BaSr2Sn3O9 (P4/mmm): finding the strain along [110] under uniaxial stress for a given band gap

Target: a band gap of 1.07 eV for BaSr2Sn3O9 (P4/mmm), within 0.01 eV. Variable: strain along [110] under uniaxial stress. Method: optB88-vdW in CP2K 2026.2. A relaxation with r2SCAN preceded these calculations. The set of possible settings is fixed. It consists of 0, +0.8, +1.6 and +2.4 %.

At 0 %, the first run gives 1.17 eV. A value that is too high at an end setting leaves one direction open. The search takes that direction. +0.8 % gives 1.13 eV. The value moved toward the target but did not reach it. A run further on, at +2.4 %, gives 1.01 eV. By a linear estimate the target lies near +1.60 %. The nearest setting available is +1.6 %. Result: 1.07 eV. That meets the tolerance, and the search stops after four runs.